At which pressure does InCuO2 (P6_3/mmc) have a lattice parameter c of 11.4318 Å, to within 0.0010 Å? We address this with LDA calculations in SIESTA. Calculations could be carried out at 0, 2, 4 and 8 GPa and at no other settings.

The starting point is 0 GPa. It gives 11.4483 Å. The result so far is too high. It is known that pressure usually shortens the lattice parameters. The next run therefore uses 2 GPa. It gives 11.4403 Å. A linear estimate from the last two points puts the target near 4.1 GPa. We run at 4 GPa, the closest setting available. The result is 11.4321 Å. This value meets the target of 11.4318 Å within the tolerance. The search is complete.